**Finding a crystal with a chosen density of states near the Fermi level among crystals of space group Pmmm**

Among 13 crystals of space group Pmmm, the aim is to find one whose density of states near the Fermi level is 0.92 states/eV per atom, within 0.04 states/eV per atom. Each candidate is calculated in turn with LDA using FLEUR MaX-R8.1. The geometries come from an earlier relaxation with PBEsol.

The table below gives the mean atomic mass of every candidate, which is known in advance.

```
candidate	mean atomic mass (u)
ScCoH2	26.5
CsLaSi4	64.0
Mn2AlAu	83.5
FeCoPdPt	104.1
TiNbAl2	48.7
TiTaCoRu	97.2
TiCoCu2	58.5
Co3Ni2Ru	65.9
TaCoNiIr	122.7
MnCoNiPt	91.9
Ni3Pt	92.8
Ti2ZnSi	47.3
Hf2TiNbN4	69.2
```

The choice is guided by a trend seen in earlier results for crystals of space group Pmmm: those with a higher mean atomic mass mostly show a higher density of states near the Fermi level.

1. The search starts with Hf2TiNbN4, whose density of states near the Fermi level comes out as 0.38 states/eV per atom.
2. Too low, so TiTaCoRu is tried next, with a higher mean atomic mass of 97.2 u. Its result is 1.04 states/eV per atom.
3. A straight line through the last two results puts the target at a mean atomic mass of about 92.1 u. Among the crystals left, MnCoNiPt comes nearest, at 91.9 u, and gives 1.21 states/eV per atom.
4. The result for MnCoNiPt moved away from the target, against the rule of thumb, so the mean atomic mass is not all that counts. The search continues. Since the value is too high, the search turns to a lower mean atomic mass, choosing Mn2AlAu (83.5 u). It gives 0.91 states/eV per atom.

This is the crystal the search was looking for, found after four runs.